The aim is to find, among 12 crystals of space group P3m1, one with an estimated Vickers hardness of 3.66 GPa to within 0.30 GPa. I compute the estimated Vickers hardness for one candidate at a time using PET-MAD-S 1.6 in UPET.

For each candidate, earlier calculations provide the mean nearest-neighbour distance, which I list below.

| candidate | mean nearest-neighbour distance (Å) |
|---|---|
| GeSn3C2 | 2.2592 |
| In8Sb3As2P3 | 2.6397 |
| Al3PN2 | 1.9636 |
| Ga8Sb3As2P3 | 2.4510 |
| AlGa2AsN2 | 2.0035 |
| Ga2InAsN2 | 2.0975 |
| Al8Sb3As2P3 | 2.4674 |
| Al2InBAs4 | 2.3535 |
| GaBN2 | 1.6543 |
| Ga5InP6 | 2.3696 |
| AlIn2SbAs2 | 2.5817 |
| Al2InP3 | 2.3944 |

In earlier results for crystals of space group P3m1, candidates with a larger mean nearest-neighbour distance mostly showed a lower estimated Vickers hardness. I choose the next candidate accordingly. I begin with GaBN2 and find an estimated Vickers hardness of 19.73 GPa. The result exceeds the target. I therefore choose In8Sb3As2P3, whose mean nearest-neighbour distance is larger at 2.6397 Å, and obtain 3.70 GPa. I therefore take this crystal as the one I was looking for, since its result meets the target within the tolerance. In total I made two runs.